Density of TiTaN2 (P-6) as a function of biaxial strain in the (0001) plane

The question is: what biaxial strain in the (0001) plane brings the density of TiTaN2 (P-6) to 10.15 g/cm³, to within 0.02 g/cm³? The calculations use PBEsol in VASP. Only the following settings can be used in a run: -1.5, -0.75, 0, +0.75 and +1.5 %.

The first run, at +0.75 %, gives 9.85 g/cm³. The next run uses 0 % and gives 9.96 g/cm³. This choice follows from two facts: the value so far is too low, and stretching a crystal usually lowers its density. The linear estimate from the last two runs is about -1.30 %. At -1.5 %, the nearest available setting, the result is 10.20 g/cm³. The target is between what -1.5 % and 0 % give. The next setting, -0.75 %, lies between them and gives 10.08 g/cm³. Here the search stops without success. The closest result is 10.20 g/cm³, from -1.5 %. It is one of two neighbouring settings, -1.5 % and -0.75 %, whose results lie on either side of the target of 10.15 g/cm³. Neither is within the tolerance. A straight line between these two results meets the target at about -1.19 %.